### Exercise: screening point defects in crystals that contain gallium by maximum gap near the Fermi level

Among 13 point defects in crystals that contain gallium, one with a maximum gap near the Fermi level of 0.939 eV, within 0.040 eV, is to be found. Candidates are calculated one by one with PBE in the unnamed plane-wave code.

Before the search, we gather the distance to the site's neighbours of each candidate from earlier calculations into a table.

```
candidate	crystal structure	defect	mean distance to neighbours (Å)
ScGa2N3	P6_3mc	C-doped, cell of 48 atoms	2.07
GaAlN2	R-3m	25% Ge	2.16
Ga4In2SeS5	–	Ge-doped, sheet, cell of 36 atoms	2.55
LuGaIn2O6	R3	N-doped, cell of 40 atoms	2.23
Ga5As2P3	R3m	Pb-doped, cell of 30 atoms	2.72
Al2Ga5As6P	R3m	Si-doped, cell of 42 atoms	2.43
Ga2O3	Ia-3	H-doped, cell of 40 atoms	2.14
Al2Ga3InN6	Cm	11.1% Ge	1.93
GaInP2	Pmn2_1	Si-doped, −2.25% biaxial strain in the (001) plane, cell of 32 atoms	2.30
Ga2AsP	C2	Ge-doped, cell of 36 atoms	2.45
Ga4As3P	R3m	Zn-doped, −0.5% biaxial strain in the (0001) plane, cell of 32 atoms	2.42
Sc2GaInN4	P3m1	O-doped, cell of 32 atoms	2.20
GaN	zinc blende	Ge-doped, cell of 54 atoms	1.92
```

For point defects in crystals that contain gallium, earlier results suggest that the maximum gap near the Fermi level tends to be smaller when the distance to the site's neighbours is larger. We let this guide the search. The first candidate is Pb-doped Ga5As2P3, and its maximum gap near the Fermi level comes out as 0.426 eV. This is too low, so we turn to a crystal with a smaller distance to the site's neighbours: Ge-doped Ga4In2SeS5, with 2.55 Å. It gives 0.941 eV. This crystal meets the requirement, and we stop here after two runs.